## Share of Y replaced by Mg as a control on the maximum zone-centre vibration frequency of YB2 (P6/mmm)

At which share of Y replaced by Mg would the maximum zone-centre vibration frequency of YB2 (P6/mmm) come to 780.0 cm⁻¹, within 8.0 cm⁻¹? We answered this with PET-OMAD-S runs in UPET. The search was limited to the settings for which runs were possible, namely 0, 33.3, 66.7 and 100 %.

We started at 66.7 %, which gave 739.4 cm⁻¹. As the value was too low and the direction unclear, we made a second run at 33.3 %. The result was 683.2 cm⁻¹. A linear estimate from the last two runs put the target near 91 %, so we ran at 100 %, the closest setting available. It gave 775.5 cm⁻¹. The run at 100 % gave 775.5 cm⁻¹, which met the target of 780.0 cm⁻¹, after three runs.